We search for the biaxial strain in the (11-20) plane that brings the in-plane stress of MgGeO3 (R32) to 2.91 GPa, allowing 0.50 GPa, using PBE in VASP. We can run the calculation at -1.6, -0.8, +0.8 and +1.6 %, but not at any other setting.

The search begins at -0.8 %, which gives -2.77 GPa. The value so far is too low. Since more stretching needs more tensile stress, the next run moves to +0.8 %. It gives 2.59 GPa. This is within the tolerance, so the search stops here.